**BeCd4Te3Se2 (Cm): finding the strain along [001] under uniaxial stress that gives a chosen uniaxial stress**

We seek the strain along [001] under uniaxial stress at which the uniaxial stress of BeCd4Te3Se2 (Cm) comes to 0.30 GPa, within 0.06 GPa. Each run is a calculation with r2SCAN in VASP. The available runs are limited to -2, -1, +1 and +2 %.

The first run, at -2 %, gives -0.61 GPa.

The current value is too low. Since more stretching needs more tensile stress, the setting should move accordingly. The next run uses +1 %. Its value is 0.33 GPa.

This meets the target of 0.30 GPa within the tolerance. The search stops after two runs.

By interpolation, a value of precisely 0.30 GPa corresponds to about +0.90 %.